**Which of the crystals of space group R3m that contain phosphorus has the wanted band gap**

Among 8 crystals of space group R3m that contain phosphorus, we look for a band gap of 0.20 eV within 0.03 eV. Candidates are run one after another, with rev-vdW-DF2 in Quantum ESPRESSO. Earlier calculations give the mean nearest-neighbour distance of each candidate. They are listed below.

```
candidate  mean nearest-neighbour distance (Å)
SiP                                     2.2798
SnP                                     2.5643
TlSbPF                                  2.6059
BP                                      1.8553
SiSnAsP                                 2.4056
LiPO3                                   1.5665
GeP                                     2.3628
SiSnP2                                  2.3435
```

For crystals of space group R3m that contain phosphorus, those with a larger mean nearest-neighbour distance mostly have a smaller band gap. We use this to choose the next candidate.

The search begins with BP. The result is 0.81 eV.

This is too high, so we pick a crystal with a larger mean nearest-neighbour distance: SiP, at 2.2798 Å. It gives 0.20 eV.

This crystal is the one we were looking for.